# Target in-plane stress of Zr2Ti3N5 (I4/mmm): scan over biaxial strain in the (001) plane

We searched for the biaxial strain in the (001) plane that brought the in-plane stress of Zr2Ti3N5 (I4/mmm) to -9.3 GPa, within 0.9 GPa, using PET-MAD-S 1.6 calculations in UPET. Only the settings -1.5, -0.75, +0.75 and +1.5 % were accessible to the calculations.

A first run was made at +1.5 %. It gave 8.0 GPa. Because more stretching needs more tensile stress, a value that was too high pointed towards +0.75 %. The run at +0.75 % gave 4.1 GPa. Drawing a straight line through the last two results gave about -1.83 % for the target. The run at -1.5 %, the nearest possible setting, gave -9.4 GPa. The value fell within the tolerance around the target of -9.3 GPa, which ended the search.